Target: an ionisation energy of 6.85 eV for MgC2 (I4/mmm), within 0.01 eV. The setting varied is thickness of a film with (001) faces, and the ionisation energy is calculated with PBEsol using GPAW. Before these calculations, all structures were relaxed using PBE. Runs are available only at 5.6, 8.4, 11.3 and 14.1 Å.

First, at 11.3 Å: 6.80 eV.

Too low. With only one point the direction is unclear, so 8.4 Å was tried next, giving 6.85 eV.

With 6.85 eV at 8.4 Å, the target is reached in two runs.